This search looked for the biaxial strain in the (001) plane that gave LiInO2 (I4_1/amd) a minimum direct gap of 2.333 eV, within 0.001 eV. The minimum direct gap was calculated with PBE, using VASP. The only settings at which runs could be carried out were -1.2, 0, +1.2 and +2.4 %.

At 0 %, the first calculation gave 2.336 eV.

The value was above the target. Since one run could not show the direction, a second run was made at +1.2 %, which gave 2.329 eV.

Although the target of 2.333 eV fell between the results of 0 % and +1.2 %, neither of these neighbouring settings came within the tolerance, so the search found no setting. The nearest result was 2.336 eV, obtained with 0 %. Linear interpolation placed the target at roughly +0.5 %.